A chosen formation energy sought among crystals that contain zirconium

Calculations with r2SCAN in VASP 6.6.1, one candidate at a time, look for a formation energy of -2.2800 eV/atom within 0.1000 eV/atom among 9 crystals that contain zirconium. Below are the volumes per atom of all candidates, as calculated earlier.

\begin{tabular}{lr}
\hline
candidate & volume per atom (Å³) \\
\hline
ZrHfSe4 (Pmmn) & 23.885 \\
ZrGeO4 (Cmmm) & 11.169 \\
Zr2Ti2CN3 (R3m) & 11.032 \\
Zr3TiPd4Sn4 (P-43m) & 21.023 \\
Zr3HfO8 (P4/mmm) & 10.906 \\
Zr10AlCd6Sn (P-31m) & 21.833 \\
Zr3Ta3Mo2Si4 (Amm2) & 16.692 \\
BaSr2Zr2SnO9 (Cmmm) & 14.217 \\
ZrHfSiGe (Pmmm) & 18.473 \\
\hline
\end{tabular}

Among crystals that contain zirconium, those with a larger volume per atom have mostly had a higher formation energy in earlier results, which guides the search.

Candidate 1 is Zr10AlCd6Sn, with a formation energy of -0.1414 eV/atom. Above the target, so a smaller volume per atom is tried next. BaSr2Zr2SnO9, at 14.217 Å³, gives -3.2505 eV/atom. A straight line through the last two results puts the target at a volume per atom of about 16.594 Å³. Nearest among those left is Zr3Ta3Mo2Si4 (16.692 Å³), giving -0.5531 eV/atom. Search ended without a match after three runs. The results so far and the search rule place the wanted volume per atom between 14.217 Å³ and 16.692 Å³, but no untried candidate falls in that range. Closest result: BaSr2Zr2SnO9, with -3.2505 eV/atom.